The task is to find, among 14 films with (11-20) faces that contain aluminium, a crystal with a work function of 3.416 eV, to within 0.040 eV. Each candidate is calculated separately with PBE in GPAW 26.7.0.

The mean nearest-neighbour distance of each candidate has been calculated before. These results are collected below.

| candidate | crystal structure | film | mean nearest-neighbour distance (Å) |
|---|---|---|---|
| TiAl(11-20) | WC type | 10.1 Å | 2.755 |
| Al4CuRu(11-20) | R-3m | 6.2 Å | 2.484 |
| ZnAl(11-20) | R-3m | 5.7 Å | 2.658 |
| TaAl(11-20) | WC type | 4.4 Å | 2.726 |
| CaYAl4Si4(11-20) | – | 8 Å, Y at the surface | 2.595 |
| Sc2Al(11-20) | P6_3/mmc | 4.9 Å | 2.917 |
| Al2CS(11-20) | R-3m | 4.8 Å | 2.044 |
| SrAl2Si2(11-20) | P-3m1 | 6.3 Å | 2.623 |
| CaAl2GaAs(11-20) | P3m1 | 6.3 Å | 2.683 |
| Al5W2(11-20) | – | 10 Å, W at the surface | 2.613 |
| AlCu(11-20) | WC type | 9.8 Å | 2.517 |
| Al4CoRu(11-20) | R-3m | 8.1 Å | 2.433 |
| Sr2Ca3Al5Si5(11-20) | – | 10 Å, Sr at the surface | 2.695 |
| ZrAl(11-20) | WC type | 9.2 Å | 2.844 |

Among films with (11-20) faces that contain aluminium, a larger mean nearest-neighbour distance has mostly gone with a smaller work function in earlier results. This helps us decide which candidate to try. We begin with SrAl2Si2(11-20). Its work function comes out as 3.769 eV. That is too high, so next we pick a crystal with a larger mean nearest-neighbour distance: TiAl(11-20), at 2.755 Å. It gives 3.442 eV. This crystal meets the target of 3.416 eV. The search took two runs.